### Finding a crystal with a given band gap among crystals of three elements

Among 11 crystals of three elements, the task is to identify a crystal whose band gap equals 5.496 eV within 0.200 eV. Each candidate in turn is calculated with HSEsol in VASP 6.6.1. Before these calculations, the structures were relaxed with a different method, PBEsol. The known values of the mean atomic mass for the candidates are collected in the following table.

| candidate | structure | mean atomic mass (u) |
|---|---|---|
| Ti3GeO8 | C2/m | 29 |
| Al3SbAs2 | I-4m2 | 59 |
| HfTiO4 | I4_1/a | 48 |
| ScBi3O6 | P3m1 | 77 |
| HfSiO4 | I4_1/amd | 45 |
| ScInN2 | C2/m | 47 |
| YHF2 | P4/mmm | 32 |
| ScAlN2 | C2/m | 25 |
| CsGeBr3 | R3m | 89 |
| In6SbAs5 | P31m | 99 |
| NbBiO4 | Cmmm | 61 |

Earlier results for crystals of three elements indicate that a higher mean atomic mass mostly goes together with a smaller band gap. The choice of candidates was based on this. The first candidate is In6SbAs5, and its band gap comes out as 0.274 eV. The value falls short of the target, and the search therefore moves to a lower mean atomic mass. For YHF2, with a mean atomic mass of 32 u, the result is 5.431 eV. At 5.431 eV, YHF2 falls within the tolerance, and it is taken as the answer. In all, two runs were needed.